Search among crystals of space group Cm for a crystal with a prescribed formation energy

The aim was to identify, among 13 crystals of space group Cm, a crystal whose formation energy equals −0.3611 eV/atom to within 0.0900 eV/atom. Calculations at the PBEsol level were run with Quantum ESPRESSO for one candidate at a time. The candidates are listed below together with their volume per atom, taken from earlier calculations.

| candidate | volume per atom (Å³) |
|---|---|
| TiV2AgO6 | 13.389 |
| Ti3VO8 | 11.700 |
| Zn4TeSeS2 | 22.018 |
| V2W2B3C | 9.389 |
| SiSn | 26.485 |
| Al4AsP3 | 21.010 |
| AuHgPbP2 | 21.853 |
| ZnAlRe2Mo2 | 14.539 |
| MnCdSe2 | 25.763 |
| Al2GaInSb4 | 30.180 |
| AlGa2InPN3 | 14.113 |
| Al2GaSb2P | 25.687 |
| Mn3InAuO8 | 11.006 |

Earlier results for crystals of space group Cm show that those with a larger volume per atom mostly have a higher formation energy. This is used to guide the choice of candidates.

The search was started with Al4AsP3. Its formation energy was found to be −0.5377 eV/atom. Since the last result was too low, a candidate with a larger volume per atom was taken. For Zn4TeSeS2 (22.018 Å³), −0.6250 eV/atom was obtained. The result for Zn4TeSeS2 moved away from the target, contrary to the rule of thumb. The volume per atom is therefore not the only factor, and the search was continued. Since the last result was too low, a candidate with a larger volume per atom was taken. For MnCdSe2 (25.763 Å³), −0.4176 eV/atom was obtained. This crystal meets the tolerance and is recorded as the result of the search, which required three runs.